The task is to pick out, from 10 crystals of four elements, a crystal whose volume per atom is 21.8 Å³ within 0.5 Å³. Each candidate is calculated in turn with PBEsol, using GPAW 26.7.0. The mean atomic mass of each candidate is already known and is listed below.

```
candidate,structure,mean atomic mass (u)
KLiHgTe2,I-4m2,100.37
Al2Ga2Se5S,Cm,62.03
NbCrS2O10,P4,26.36
TlAgGe2O6,R-3,55.35
ZrAuSiAs,P4/nmm,97.80
ZrSi2GeO8,P2/m,29.00
Mg4SiSnO8,F-43m,26.57
ZrTiCd2O6,R3,45.99
Si4Ge6SnPb,P1,72.84
TiCuPbH6,F-43m,36.07
```

Earlier results for crystals of four elements show that those with a higher mean atomic mass mostly have a larger volume per atom, so I used that to guide the choice.

The first calculation, for Mg4SiSnO8, gave 10.5 Å³. Too low, so the search moved to a higher mean atomic mass. The next candidate, Si4Ge6SnPb with 72.84 u, gave 23.9 Å³. From the two latest results, a straight line suggests a mean atomic mass of roughly 65.59 u. Among the remaining candidates, Al2Ga2Se5S is closest with 62.03 u. Its result was 21.5 Å³. Since that is close enough to 21.8 Å³, this crystal is the one the search was meant to find, and the search ends after three runs.